Which of 12 crystals that contain oxygen has a band gap of 3.7 eV, within 0.2 eV? The band gap is calculated with r2SCAN in the unnamed code, one candidate at a time. Values of formation energy, known from earlier calculations, are as follows for each candidate.

```
candidate               formation energy (eV/atom)
K2TiTeO6 (Amm2)                             -2.012
MgTa2O6 (Amm2)                              -2.895
Ba4ZrHfPb2O12 (I4/mmm)                      -2.765
AlGaCu2O4 (P2/c)                            -1.893
V2In4O7 (P-3m1)                             -1.817
Mg2ZnCdO4 (Pmm2)                            -2.112
Sr2H3NO6 (P-62m)                            -1.695
Sr4Zr2HfTiO12 (P4/m)                        -3.558
Th2SiGeO8 (I-4m2)                           -3.319
YBi3Se2O4 (Amm2)                            -1.631
MgZnO2 (P-3m1)                              -2.251
ZnIn2SnO6 (P-6m2)                           -1.612
```

For crystals that contain oxygen, earlier results suggest that a higher formation energy usually comes with a smaller band gap, so the choice follows that trend.

The first candidate is V2In4O7. Its band gap comes out as 0.5 eV. The last value is too low. Choosing a lower formation energy leads to Th2SiGeO8, with a formation energy of -3.319 eV/atom, which gives 5.1 eV. From a linear estimate, the target corresponds to a formation energy of roughly -2.862 eV/atom. We therefore calculate MgTa2O6, whose formation energy of -2.895 eV/atom is nearest to this, and obtain 4.3 eV. The last two points, taken on a straight line, give about -2.577 eV/atom as the formation energy for the target. The nearest remaining crystal is Ba4ZrHfPb2O12, at -2.765 eV/atom, and it yields 0.9 eV. The search ends here without a result. According to the results so far and the rule that guided the search, the formation energy of the wanted crystal should lie in the interval from -2.895 eV/atom to -2.765 eV/atom. No untried candidate has a formation energy in that interval. The closest value, 4.3 eV, belongs to MgTa2O6.